Which biaxial strain in the (001) plane gives B3AsN2 (I-4m2) the wanted density

Finding the biaxial strain in the (001) plane at which the density of B3AsN2 (I-4m2) is 4.648 g/cm³, within 0.010 g/cm³, took several GFN1-xTB calculations in tblite, which I describe below. Runs are possible only at -1.6, -0.8, 0, +0.8 and +1.6 %, so that is the set of settings to choose from.

I started at 0 % and got 4.541 g/cm³. The value so far was too low, and since stretching a crystal usually lowers its density, the next setting had to lie on the side that corrects this. I chose -0.8 %, which gave 4.593 g/cm³. A linear estimate from the last two runs gives roughly -1.65 %, and since -1.6 % is the nearest available setting, I ran that and obtained 4.646 g/cm³. Since this lies within the tolerance, the search was complete after three runs.